**Finding the biaxial strain in the (100) plane at which NbAlO4 (C2/m) reaches a target minimum direct gap**

We want to know at which biaxial strain in the (100) plane the minimum direct gap of NbAlO4 (C2/m) comes to 3.562 eV, allowing 0.010 eV either way. PBE calculations in VASP will tell us. The settings you can choose from are 0, +1.5, +3 and +4.5 %, and nothing in between can be run.

The calculation at +1.5 % comes out at 3.697 eV.

We are above the target. To find out which direction helps, we run at +4.5 % as well, which gives 3.559 eV.

This lies within the tolerance of the target, so no further runs are needed.

By interpolation, the setting for exactly 3.562 eV is about +4.43 %.